The question here is at which biaxial strain in the (100) plane the volume per atom of TiTaVSi6 (P2) reaches 13.735 Å³, within 0.030 Å³, and calculations with PET-MAD-S 1.6 in UPET are used to answer it. Runs are possible at no settings other than -1, 0, +1 and +2 %, so the question can be answered only to within the spacing of this set.

The first run, at 0 %, gives 13.510 Å³. It is known that stretching a crystal usually gives it more volume. With the current value too low, this fixes the side on which the search must continue, and the run with +2 % returned 13.975 Å³.

On a linear estimate based on the last two runs the target lies at roughly +1.0 %. Of the settings available, +1 % comes closest, and there the result is 13.740 Å³. The value is within the tolerance, so the search stops at this point.

All of these calculations are gathered in the table that follows, in the order in which they were performed.

```
strain (%)  volume per atom (Å³)
0                         13.510
2                         13.975
1                         13.740
```